10 crystals that contain boron. Looking for a minimum direct gap of 4.40 eV (within 0.20 eV). One calculation per candidate, PBEsol in SIESTA.

Known from earlier runs: the formation energy of each candidate. See the table.

| candidate | formation energy (eV/atom) |
|---|---|
| B5Sb4As (R3m) | 0.3306 |
| AlB3PN3 (Cm) | -0.8335 |
| ZrCdB2O6 (R-3) | -2.6691 |
| AlBN2 (R3m) | -1.2700 |
| YGa3B4O12 (R32) | -2.4618 |
| Al3B2As5 (R3m) | -0.1003 |
| AlBP2 (P-4m2) | -0.2719 |
| ScAl3B2N6 (Cm) | -1.2220 |
| BAsO4 (I-4) | -1.6848 |
| YAl3B2N6 (Cm) | -1.1502 |

Earlier results on crystals that contain boron: as the formation energy rises, the minimum direct gap mostly falls. A higher formation energy usually means a smaller minimum direct gap. This guides which candidate to try. Started with B5Sb4As. Got 0.89 eV. Under target, so lower formation energy next. Candidate BAsO4, formation energy -1.6848 eV/atom. Result: 4.54 eV. That matches the target of 4.40 eV. This is the crystal we looked for.